To find which of 12 crystals that contain cadmium has a maximum atomic spin moment of 3.67 μB within 0.10 μB, I calculated the maximum atomic spin moment for one candidate at a time with PBE in FLEUR.

Previous calculations have already provided the density of states near the Fermi level of all candidates, as shown here:

| candidate | structure | DOS within 0.2 eV of the Fermi level (states/eV per atom) |
|---|---|---|
| Mn2CdHg | Heusler | 0.57 |
| Mn3CdTe4 | P-3m1 | 0.57 |
| CdCo2Hg | Heusler | 1.96 |
| AlCdCoRu | P4mm | 1.00 |
| GdCdHgPt | F-43m | 0.60 |
| CdCo3N | Pm-3m | 0.89 |
| MnCd2Cu | P4/mmm | 0.63 |
| ZnCdFeNi | Pmm2 | 0.62 |
| Pr3CdC | Pm-3m | 5.83 |
| Mn2Cd2Te3Se | P3m1 | 0.30 |
| CdFe2Hg | Heusler | 1.85 |
| Mn6Cd2CN | P4/mmm | 0.71 |

What helps in picking candidates is that, for crystals that contain cadmium, earlier results mostly pair a higher density of states near the Fermi level with a smaller maximum atomic spin moment.

The first candidate is CdCo3N, and its maximum atomic spin moment comes out at 1.10 μB. We are below the target, so I chose Mn2Cd2Te3Se, which has a lower density of states near the Fermi level (0.30 states/eV per atom). The calculation gives 4.19 μB. Too high. A higher density of states near the Fermi level should help, so Mn6Cd2CN is next, with a density of states near the Fermi level of 0.71 states/eV per atom, and it gives 2.96 μB. That is too low, so the next candidate should have a lower density of states near the Fermi level: Mn2CdHg, with 0.57 states/eV per atom. It gives 3.90 μB. That is too high, so the next candidate should have a higher density of states near the Fermi level: MnCd2Cu, with 0.63 states/eV per atom. It gives 3.68 μB. So this crystal is the one, found after five runs.